# Finding a crystal with a given band gap among crystals of four elements

Which of 17 crystals of four elements has a band gap of 5.239 eV, within 0.200 eV? We calculate the band gap one candidate at a time with B3LYP in VASP 6.6.1. Before these calculations, the crystal structures were relaxed with PBEsol. Each candidate's mean atomic mass is known beforehand and given below.

\begin{tabular}{lr}
\hline
candidate & mean atomic mass (u) \\
\hline
Ba2SnPbO6 (Fm-3m) & 70 \\
ScGa2InN4 (P-42m) & 44 \\
CsKPtF6 (F-43m) & 53 \\
ScInSi2O7 (C2) & 30 \\
CdHg2Te2Se (P3m1) & 141 \\
ZrHf2SiO8 (I-4m2) & 50 \\
BaCaTi2O6 (P4/mmm) & 37 \\
NbVBi2O8 (I-4m2) & 57 \\
Cs2ScCuCl6 (P-3m1) & 59 \\
YScTa2O8 (P2) & 52 \\
K2SiI5Br (I4mm) & 91 \\
NaLiN2O6 (R-3) & 15 \\
HfSnPb2O6 (P4mm) & 81 \\
MgAlSe2I (P2/m) & 67 \\
AlGa2In3P6 (P31m) & 58 \\
Y2MoGeS8 (I-4m2) & 50 \\
BaSrZr2O6 (I-42m) & 50 \\
\hline
\end{tabular}

The choice is guided by earlier results for crystals of four elements: where the mean atomic mass is higher, the band gap is mostly smaller.

The first candidate is NbVBi2O8, with a band gap of 4.119 eV. Since the result falls short, the next pick has a lower mean atomic mass: BaCaTi2O6 at 37 u, yielding 3.588 eV. Contrary to the rule of thumb, BaCaTi2O6 moved further from the target. Mean atomic mass alone does not decide the outcome, and we carry on. With the result too low, we turn to NaLiN2O6, which has a lower mean atomic mass (15 u). Result: 5.276 eV. The search is therefore over: this crystal meets 5.239 eV.